Here the task was to find, among 12 crystals of space group C2/m, a crystal with a Debye temperature of 634.7 K (tolerance 20.0 K). We worked through them one by one with rigid-ion Morse calculations in LAMMPS 22 Jul 2025.

The table below gave the mean nearest-neighbour distance for every candidate, taken from earlier calculations.

| candidate | mean nearest-neighbour distance (Å) |
|---|---|
| Ba2Sn3O8 | 2.13 |
| Ti2SiGeO8 | 1.87 |
| MgTiO3 | 1.89 |
| Mg4ZrSiO8 | 1.92 |
| BaCa3O4 | 2.40 |
| Ca2Ge3O8 | 1.92 |
| Al4SiO8 | 1.73 |
| Mg2Ge3O8 | 1.87 |
| BaZr2O5 | 2.15 |
| SiGe2SnO8 | 1.87 |
| Li2TiCoO4 | 2.00 |
| GeSn3O8 | 1.96 |

The choice was guided by earlier results for crystals of space group C2/m, where those with a larger mean nearest-neighbour distance mostly had a lower Debye temperature.

First up was Al4SiO8. Its Debye temperature was 828.9 K.

Since the result was above the target, we moved to a larger mean nearest-neighbour distance and took GeSn3O8 (1.96 Å), which gave 634.2 K.

This was the crystal we wanted, so we stopped there.